Let's find which of 10 crystals of space group P3m1 reaches a maximum zone-centre phonon frequency without LO shift of 354.8 cm⁻¹, within 20.0 cm⁻¹. The maximum zone-centre phonon frequency without LO shift of each candidate comes from PBEsol in VASP 6.6.1, one at a time.

So before starting, here is the volume per atom of each candidate, as found in earlier calculations.

| candidate | volume per atom (Å³) |
|---|---|
| Ga3AlN4 | 11.139 |
| CdSnSb2 | 34.405 |
| MnHgTeSe | 29.097 |
| ZnSnSeS | 25.134 |
| In3NiPd | 18.519 |
| ZnBeHgS3 | 19.318 |
| AlGa2AsN2 | 14.287 |
| NiIr2Ru | 13.139 |
| InNiAg | 15.649 |
| CaZn3O4 | 13.087 |

We can lean on what is known for crystals of space group P3m1. There, those with a larger volume per atom have mostly shown a lower maximum zone-centre phonon frequency without LO shift, and this guides the choice.

1. Let's begin with Ga3AlN4. Its maximum zone-centre phonon frequency without LO shift is 757.0 cm⁻¹.
2. The value is above the target, so we move to ZnSnSeS, with its larger volume per atom of 25.134 Å³. It gives 325.8 cm⁻¹.
3. The value is below the target, so we move to ZnBeHgS3, with its smaller volume per atom of 19.318 Å³. It gives 588.8 cm⁻¹.

We've now done three runs, and it's worth stepping back. The pattern in the results, together with the search rule, points to a volume per atom between 19.318 Å³ and 25.134 Å³. When we check the candidates we haven't run yet, none of them has a value there. So we stop here without a match, and the closest result remains 325.8 cm⁻¹ for ZnSnSeS.